The question was which of 12 crystals that contain nitrogen came to a band gap of 5.4 eV, within 0.1 eV. Candidates were calculated one after the other with PBE0@PBE in GPAW. The calculations started from structures already relaxed with PBEsol. The table gives the known mean atomic mass of every candidate.

<table>
<tr><th>candidate</th><th>structure</th><th>mean atomic mass (u)</th></tr>
<tr><td>Al2InBN4</td><td>Cm</td><td>29.5</td></tr>
<tr><td>MgSiN2</td><td>I-42d</td><td>20.1</td></tr>
<tr><td>MgPbN2</td><td>R-3m</td><td>64.9</td></tr>
<tr><td>Hf2SiN4</td><td>Imma</td><td>63.0</td></tr>
<tr><td>GaInB2N4</td><td>Amm2</td><td>32.8</td></tr>
<tr><td>AlGa2In3N6</td><td>Cm</td><td>49.6</td></tr>
<tr><td>In4N3Cl3</td><td>Cm</td><td>60.8</td></tr>
<tr><td>SiGeSnN4</td><td>Pm</td><td>39.4</td></tr>
<tr><td>Y2InN3</td><td>I4/mmm</td><td>55.8</td></tr>
<tr><td>NbZn2BiN4</td><td>Pm</td><td>61.1</td></tr>
<tr><td>Si2GeN4</td><td>Imma</td><td>26.4</td></tr>
<tr><td>ZnGeN2</td><td>Pmc2_1</td><td>41.5</td></tr>
</table>

The next candidate was chosen using earlier results for crystals that contain nitrogen, in which a higher mean atomic mass mostly came with a smaller band gap. The first crystal calculated was MgPbN2, with a result of 1.5 eV. To bring the value up toward the target, a lower mean atomic mass was tried: MgSiN2, at 20.1 u, which gave 5.4 eV. With 5.4 eV, MgSiN2 was close enough to 5.4 eV. The search ended after two runs.